Biaxial strain in the (001) plane required for a target mean nearest-neighbour distance in CaSiO3 (cubic perovskite)

Calculations with PBEsol in ABINIT 10.8.3 are used to find the biaxial strain in the (001) plane at which CaSiO3 (cubic perovskite) has a mean nearest-neighbour distance of 1.9020 Å, within 0.0010 Å. Calculations can be carried out at -2.25, -1.5, -0.75 and 0 % and at no other settings.

The search is started at 0 %, where 1.9310 Å is obtained. Because stretching a crystal usually moves its atoms apart, and the value so far is too high, the search was moved to −0.75 %. A value of 1.9214 Å was found. From a straight line through the two most recent results, the target is expected near −2.27 %. At −2.25 %, the closest available setting, 1.9026 Å is obtained. With this, 1.9020 Å is reached within the tolerance, and no further setting is tried.